# Finding the biaxial strain in the (0001) plane that gives SiGeO4 (P6_3) a chosen volume per atom

This section describes a search for the biaxial strain in the (0001) plane that brings the volume per atom of SiGeO4 (P6_3) to 16.91 Å³, within a tolerance of 0.03 Å³. All runs used PBE in Quantum ESPRESSO 7.5. The setting can take only the values -1.5, -1, -0.5 and 0 %, and no other values were available for the calculations.

A first run at -0.5 % gives 16.86 Å³.
At this point the value is too low. It is known that stretching a crystal usually gives it more volume. Following this, we chose 0 %, which gives 17.00 Å³.
No available setting meets the tolerance. The results for -0.5 % and 0 %, which are neighbours, bracket the target of 16.91 Å³, and of the two, -0.5 % comes closest with 16.86 Å³. Linear interpolation puts the target at about -0.32 %.